## Identifying, among films that contain gallium, a crystal with the required work function

There are 12 films that contain gallium to choose from, and the aim is a work function of 5.285 eV, within 0.060 eV. Each candidate's work function is computed separately at the PBEsol level in VASP. Earlier calculations give the mean nearest-neighbour distance of each candidate, as listed in the table below.

```
candidate        crystal structure                    film  mean nearest-neighbour distance (Å)
Ga2In3N5(110)                    –  8 Å, Ga at the surface                                2.154
ScNbGa2(110)                     –  8 Å, Nb at the surface                                2.806
AlGaNi2(110)               Heusler                   8.1 Å                                2.432
Al2GaCo2(11-20)               P3m1                   6.0 Å                                2.376
Ga2AsP(001)                   C2/m                  13.4 Å                                2.382
GaNiIrBi(100)               Pmn2_1                   3.9 Å                                2.417
ZrGaCo2(110)               Heusler                   4.2 Å                                2.404
AlGaSbP(11-20)                 R3m                   6.1 Å                                2.420
Ga3Bi2P(110)                     –  13 Å, P at the surface                                2.564
CaGa(100)                     Cmcm                   3.9 Å                                2.744
GaSbP6(11-20)                  R3m                  14.5 Å                                2.298
V4GaS8(001)                  F-43m                  14.4 Å                                2.268
```

Which candidate to try is decided with reference to films that contain gallium, for which earlier work shows that a larger mean nearest-neighbour distance is mostly accompanied by a smaller work function.

Starting with ZrGaCo2(110), one obtains a work function of 3.933 eV.

Being too low, the result points towards a smaller mean nearest-neighbour distance. The choice falls on Ga2In3N5(110) (2.154 Å), which gives 5.305 eV.

This is the crystal that was sought, and the search ends after two runs.